Our task is to find, among 11 crystals that contain tantalum, a crystal whose density is 9.45 g/cm³, within 0.20 g/cm³. We use PET-OMAD-S in UPET 0.3.1 and calculate one candidate after another. The table below lists the mean atomic mass of each candidate, which we already know.

```
candidate,mean atomic mass (u)
NaTaO3 (P4/mbm),50
Ta2CS (R-3m),101
Ba2TaBiO6 (R-3),76
Ta4NbC5 (C2/m),88
Ta5VC6 (P-3m1),86
TaNbW2O8 (Cmmm),64
Ba2TaBiO6 (Fm-3m),76
YScTa2O8 (P2),52
Ta3VN4 (P-6m2),81
TaAl6W (C2/m),66
TiTa2Ru3 (P4/mmm),119
```

We can use a trend seen in earlier results for crystals that contain tantalum. Those with a higher mean atomic mass mostly have a higher density, which tells us where to look.

1. We begin with Ta5VC6, and the result is 13.44 g/cm³.
2. That is too high, so next we try a crystal with a lower mean atomic mass: YScTa2O8, whose mean atomic mass is 52 u. It gives 7.18 g/cm³.
3. Following a straight line through the two latest results, we want a mean atomic mass near 64 u. TaNbW2O8, with 64 u, is the closest one left. It gives 9.36 g/cm³.

So this is the crystal we were looking for, and the search stops here after three runs.